## Finding the strain along [1-100] under uniaxial stress that gives MgZnO2 (R-3m) a chosen bulk modulus

We want the strain along [1-100] under uniaxial stress at which MgZnO2 (R-3m) has a bulk modulus of 172.54 GPa, give or take 0.60 GPa, and find it with PBEsol in Quantum ESPRESSO 7.5. Any answer must be taken from the settings that can actually be run, which are -1.6, -0.8, 0, +0.8 and +1.6 %.

The search begins with a run at +1.6 %, giving 166.40 GPa. The first setting tried sits at the edge of the range, and the result was too low. Only settings on one side are left to try. 0 % comes next and yields 172.70 GPa. This meets the target of 172.54 GPa within the tolerance, so no further runs are needed. By interpolation between the runs, exactly 172.54 GPa would fall at about +0.041 %.